Let's find the pressure at which the volume per atom of Al4TeSeS2 (P3m1) hits 23.495 Å³, within 0.200 Å³. We use VASP 6.6.1 with rVV10 for each run. The settings we can run are 0, 1.5, 3 and 6 GPa, and those are the only ones available to us.

Starting at 6 GPa, we get 22.405 Å³. The value so far is too low. We know that pressure lowers the volume per atom, so the next setting should be on the side this points to. That is 1.5 GPa, and it gives 24.366 Å³. A straight line through the last two runs reaches the target at about 3.5 GPa. The nearest setting we can use is 3 GPa, and it gives 23.585 Å³. Close enough, so no further runs are needed.